# Worked example: choosing from crystals that contain bromine by refractive index

Among 10 crystals that contain bromine, which one has a refractive index equal to 1.877, to within 0.010? We answer this by calculating the refractive index of candidates in turn, using r2SCAN+D3(BJ) in the unnamed plane-wave code.

We begin with the band gap of each candidate, known from previous calculations and set out below.

```
candidate           structure  band gap (eV)
BeIBr                    Ima2            5.0
Be2IBr3                    Cm            5.4
SnAs2H22C16Br6F2          P-1            2.3
LaScBr4Cl2                 Pm            2.7
Ag4BrCl3                P-43m            1.6
BeBr2                    Ibam            6.0
Ag4Br3Cl                P-43m            1.5
Be2I3Br                    Cm            4.6
ScBr2Cl                    Pm            2.8
AgBr              zinc blende            1.5
```

Previous results for crystals that contain bromine suggest that a larger band gap generally accompanies a lower refractive index. The choice of candidate is guided by this.

We begin with BeBr2, and its refractive index is found to be 1.723. The result is below the target. The next candidate should have a smaller band gap, and LaScBr4Cl2, at 2.7 eV, gives 1.983. Too high, so a larger band gap is wanted. We take BeIBr (5.0 eV), which yields 1.803. Drawing a straight line through the two most recent results, we expect the target near a band gap of 4.1 eV. The closest remaining candidate is Be2I3Br, at 4.6 eV, which yields 1.846. Since the value is too low, we choose ScBr2Cl, with a smaller band gap of 2.8 eV, and obtain 1.880. This crystal is therefore the one we wanted, found after five runs.